Which of 10 crystals that contain aluminium has a shear modulus of 44.48 GPa, within 4.00 GPa? We calculate the shear modulus one candidate at a time with LDA in CP2K. The table lists the formation energy for every candidate, taken from previous calculations.

\begin{tabular}{lrr}
\hline
candidate & structure & formation energy (eV/atom) \\
\hline
Al3Sb2As & P3m1 & -0.262 \\
Al4Se3S & P3m1 & -0.777 \\
Sc2AlN3 & I-4m2 & -1.848 \\
AlN & wurtzite & -1.785 \\
AlInSbN & R3m & -0.136 \\
LaAl2 & cubic Laves & -0.507 \\
AlBSbAs & Pmm2 & 0.152 \\
ScAlN2 & P4/mmm & -1.856 \\
ScAlP2 & P3m1 & -0.734 \\
ScAlIn2O6 & P-6m2 & -2.668 \\
\hline
\end{tabular}

Among crystals that contain aluminium, previous calculations indicate that those with a higher formation energy tend to have a lower shear modulus. The search uses this trend.

For AlInSbN, the first candidate, the shear modulus comes out as 24.19 GPa. The value is too low. Next comes LaAl2, with a lower formation energy of -0.507 eV/atom, giving 49.28 GPa. A linear estimate from the last two results places the target near a formation energy of -0.436 eV/atom. The closest remaining candidate, Al3Sb2As at -0.262 eV/atom, yields 34.89 GPa. Within the candidate set, the search yields no hit. The expected formation energy of the wanted crystal, inferred from the results and the guiding rule, lies between -0.507 eV/atom and -0.262 eV/atom. No untried candidate falls in this range. The closest computed value is 49.28 GPa, for LaAl2.